Sought is the one among 14 films with (010) faces whose ionisation energy equals 4.5 eV within 0.1 eV. Each candidate is calculated in turn with PBEsol using the unnamed plane-wave code. Listed below is the band gap for each candidate, as found in earlier calculations.

| candidate | crystal structure | film | band gap (eV) |
|---|---|---|---|
| SrSnS3(010) | Pnma | 5.8 Å | 1.6 |
| MgZnO2(010) | C2/m | 4.5 Å | 0.2 |
| Sc3GaIn2N6(010) | C2/m | 14.4 Å | 0.7 |
| AlGa4SbAs4(010) | Cm | 8.2 Å | 0.9 |
| LaTaO4(010) | C2/c | 17.1 Å | 3.8 |
| CsCN(010) | Amm2 | 14.4 Å | 4.2 |
| SrS3(010) | Aea2 | 8.1 Å | 1.4 |
| CaO2(010) | C2/c | 8.9 Å | 2.2 |
| AlGa2In3As3P3(010) | Cm | 12.2 Å | 1.0 |
| Li3AlGa2Se3S3(010) | Cm | 5.5 Å | 1.5 |
| KClO3(010) | P2_1/m | 8.4 Å | 5.0 |
| ZrHfO4(010) | Pmmn | 3.6 Å | 3.7 |
| NaLi2Sc3N3Cl3(010) | Cm | 5.0 Å | 2.1 |
| Ta2O5(010) | Pmmn | 6.5 Å | 1.9 |

Among films with (010) faces, a larger band gap has mostly gone with a higher ionisation energy in earlier results, and the search uses this as a guide. First comes LaTaO4(010), whose ionisation energy comes out as 6.9 eV. With the value above the target, MgZnO2(010) is tried next for its smaller band gap of 0.2 eV. The result is 4.5 eV. That is close enough to 4.5 eV, so the search stops after two runs.